At which pressure does CsCrP2Se7 (C2) attain a volume per atom of 28.4 Å³, to within 0.2 Å³? This was determined from PBE calculations performed with VASP. Calculations are available only at the following settings: 0, 0.5, 1, 1.5 and 2 GPa.

The first setting, 0 GPa, gives a value of 31.8 Å³.

It is known that pressure lowers the volume per atom. As the value so far was too high, the search moved to 1 GPa, where the result was 29.2 Å³.

The straight line through the last two points meets the target at roughly 1.31 GPa. We therefore ran 1.5 GPa, the nearest available setting, and obtained 28.4 Å³.

This lies within the tolerance of the target value, and the search therefore stops here.